**Search over biaxial strain in the (001) plane for a set mean nearest-neighbour distance in Na2Li3F5 (I4/mmm)**

At what biaxial strain in the (001) plane does the mean nearest-neighbour distance of Na2Li3F5 (I4/mmm) reach 1.986 Å, within 0.002 Å? Calculations with PBEsol in Quantum ESPRESSO answer this. The settings that can be computed are -3, -1.5, 0, +1.5 and +3 %.

First run: 1.999 Å at 0 %. Too high. A single run cannot show the direction, so -1.5 % is tried next. It gives 2.006 Å. The next setting comes from a straight line through the last two runs, which gives about +2.8 %. The nearest available choice is +3 %. The run there gives 1.973 Å. The last two points, joined by a straight line, meet the target at about +1.2 %. The closest setting on offer is +1.5 %. There the value is 1.987 Å. This is within the tolerance of the target. The search ends.